## Finding the biaxial strain in the (0001) plane at which ZnCdTe2 (R3m) attains a target volume per atom

Calculations with VASP at the PBEsol level were used to find the biaxial strain in the (0001) plane for which the volume per atom of ZnCdTe2 (R3m) lies within 0.060 Å³ of 30.217 Å³. Only a fixed set of settings could be run, namely -3, -2, -1 and 0 %.

My first calculation was made at 0 % and gave 31.011 Å³. It is known that stretching a crystal usually gives it more volume. Because the current value was too high, this pointed to -2 % as the next setting, and the run there gave 30.217 Å³. This is within the tolerance, so the search ended there after two runs.